Finding a target quasiparticle mass enhancement among crystals that contain titanium

This memo tracks a search through 11 crystals that contain titanium for a quasiparticle mass enhancement of 1.18, within 0.01. Each candidate is run separately with PBEsol+DMFT in w2dynamics. Structural relaxation was done separately and earlier, with r2SCAN. The calculations assume a paramagnet at 600 K.

From earlier calculations, the candidates have the following values of maximum lasting d-shell moment:

```
candidate    structure  max. lasting moment of a d shell (μB)
Ti2MoSi4Ge2       C222                                   0.09
Ti3GaC2       P6_3/mmc                                   0.08
Ti3Si2          P4/mbm                                   0.20
Ti2SiGe           Cmmm                                   0.11
ZrTiGe          P4/nmm                                   0.23
Ti3Al2Mo         P-3m1                                   0.12
HfTiWSi6            P2                                   0.00
Hf2TiC3         I4/mmm                                   0.04
TiAlCu2         P4/mmm                                   0.47
ZrHf2TiN2         Amm2                                   0.08
TiCuW           P4/nmm                                   0.08
```

Within crystals that contain titanium, the quasiparticle mass enhancement is mostly larger when the maximum lasting d-shell moment is larger, based on earlier results. We lean on that here.

1. The first candidate is HfTiWSi6, and its quasiparticle mass enhancement comes out at 1.04.
2. Too low. Next is Ti3Al2Mo, whose maximum lasting d-shell moment is larger at 0.12 μB, and it gives 1.18.

That matches the target of 1.18, and the search ends with this crystal.